At which pressure would the density of H4CSN2 (Pnma) come to 1.655 g/cm³, within 0.020 g/cm³? We answered this with r2SCAN+D4 runs in the unnamed code. The available runs covered 0, 1.5, 3 and 4.5 GPa and no other settings.

The first run, at 0 GPa, gave 1.496 g/cm³.

3 GPa came next and gave 1.753 g/cm³. It was chosen because the value had been too low and pressure raises the density.

Following a straight line through the previous two runs to about 1.9 GPa, we ran at the nearest setting, 1.5 GPa, and obtained 1.648 g/cm³.

It was within the tolerance, so the search stopped there.